# AlInO3 (P6_3/mmc) and its minimum direct gap: a scan of pressure

Runs with PW91 in Quantum ESPRESSO are used to determine the pressure at which AlInO3 (P6_3/mmc) has a minimum direct gap of 2.75 eV, within 0.01 eV. The crystal structures were relaxed beforehand with PBEsol. The settings open to calculation are limited to 0, 1.5, 3 and 4.5 GPa.

The initial calculation, at 0 GPa, returns 2.70 eV. A value below the target from the first run, taken at an end of the range, leaves only one direction open. Next in that direction is 3 GPa, with a result of 2.82 eV.

The last two runs, joined by a straight line, reach the target at approximately 1.2 GPa. The next run is therefore at 1.5 GPa, which gives 2.76 eV. That is close enough to the target of 2.75 eV, and the search stops after three runs.